### Volume per atom of VPt2 (Immm) as a function of biaxial strain in the (100) plane, and where it meets the target

The task was to find, by calculation with MEAM in LAMMPS, the biaxial strain in the (100) plane at which VPt2 (Immm) has a volume per atom of 14.71 Å³ within 0.03 Å³. I should say that runs are possible at -1.2, 0, +1.2 and +2.4 % and at nothing in between.

Starting at +1.2 %, the result was 14.55 Å³. The value so far is too low. Since stretching a crystal usually gives it more volume, the next setting belongs on the side that corrects this, so I tried +2.4 %, which gives 14.72 Å³. This result is close enough to 14.71 Å³, so no further runs are needed. The search took two runs in total. An interpolation between the runs suggests that exactly 14.71 Å³ would be reached near +2.33 %.